### Searching crystals of space group P-3m1 for a target bulk modulus

This search goes through 11 crystals of space group P-3m1 looking for a bulk modulus of 94.23 GPa, within 10.00 GPa. We run PBEsol in VASP 6.6.1 on one candidate at a time.

The table below collects the mean nearest-neighbour distance of each candidate, taken from earlier calculations.

| candidate | mean nearest-neighbour distance (Å) |
|---|---|
| CsRb2Cl3 | 3.38 |
| HfV2C3 | 2.12 |
| AlAg | 2.74 |
| In2CuAu | 2.66 |
| Y3Si2I | 2.88 |
| AlIn2SbP2 | 2.70 |
| Al3Fe2Ni | 2.45 |
| MgZn2Au3 | 2.67 |
| NiRh2 | 2.55 |
| VMoC2 | 2.13 |
| Ni2Ge3 | 2.45 |

Earlier results for crystals of space group P-3m1 show that those with a larger mean nearest-neighbour distance mostly have a lower bulk modulus. We use this to guide the choice.

The first candidate is Ni2Ge3, and it gives 128.68 GPa. Too high. Going to a larger mean nearest-neighbour distance, we tried NiRh2 (2.55 Å) and got 267.40 GPa. Contrary to the rule of thumb, NiRh2 took us further from the target. Clearly the mean nearest-neighbour distance doesn't decide everything, and the search goes on. To bring the value down to the target, we chose a crystal with a larger mean nearest-neighbour distance, namely Y3Si2I at 2.88 Å. The result is 49.84 GPa. Drawing a straight line through the two latest results, the target should sit at a mean nearest-neighbour distance of roughly 2.81 Å. Among those left, AlAg is nearest at 2.74 Å. Its result is 101.08 GPa. So this is the crystal we were looking for, and the search ends after four runs.